### Searching crystals that contain ruthenium for a target net spin moment per atom

We look for a crystal among 10 crystals that contain ruthenium whose net spin moment per atom is 0.238 μB, to within 0.010 μB. Each candidate is calculated separately with PBEsol, using VASP 6.6.1. All structures come from a preceding relaxation carried out with PBE. Previous calculations provide the density of states near the Fermi level of all candidates, and we summarise them in the table that follows.

| candidate | structure | DOS within 0.2 eV of the Fermi level (states/eV per atom) |
|---|---|---|
| CoRu | C2/m | 1.299 |
| SrRuO3 | I4/mcm | 0.506 |
| RuSnPb2O6 | P4/mmm | 0.371 |
| BaSrTiRuO6 | F-43m | 0.276 |
| FeRu | R-3m | 1.234 |
| BaSrRuPbO6 | I-4 | 0.236 |
| GaNi2Ru | Heusler | 1.475 |
| RuBC | P-6m2 | 0.827 |
| MnRu3 | Pmmm | 1.121 |
| Al3CoCuRu | Amm2 | 0.452 |

Earlier results for crystals that contain ruthenium show that those with a higher density of states near the Fermi level mostly have a larger net spin moment per atom. This guides the choice of the next candidate.

1. Run 1: CoRu, which gives 0.484 μB.
2. We are above the target and go to a lower density of states near the Fermi level: the calculation for RuBC, with a density of states near the Fermi level of 0.827 states/eV per atom, yields 0.248 μB.

Hence this crystal is the one we set out to find, and the search ends.